The question is at which share of Cu replaced by Ag the formation energy of Mg3Cu5 (C222) reaches -0.1294 eV/atom, within 0.0090 eV/atom. Calculations with PBEsol in VASP answer it. Calculations are available only at 0, 40, 60, 80 and 100 %, so the answer must be chosen from these settings.

Starting at 100 % gives -0.1963 eV/atom. A value below the target at the extreme first setting leaves only the settings on one side. Of these, 80 % comes next and yields -0.1465 eV/atom. Moving on in the same direction to 60 % gives -0.1007 eV/atom, since the previous step had not gone far enough. With -0.1294 eV/atom lying between the results for the adjacent settings 60 % and 80 %, and neither result within the tolerance, no setting qualifies. The result for 80 %, -0.1465 eV/atom, is the closest. Linear interpolation suggests about 73 % as the setting that would reach the target.

A complete list of the runs, in the order they were made, appears in the table below.

```
share replaced (%)	formation energy (eV/atom)
100	-0.1963
80	-0.1465
60	-0.1007
```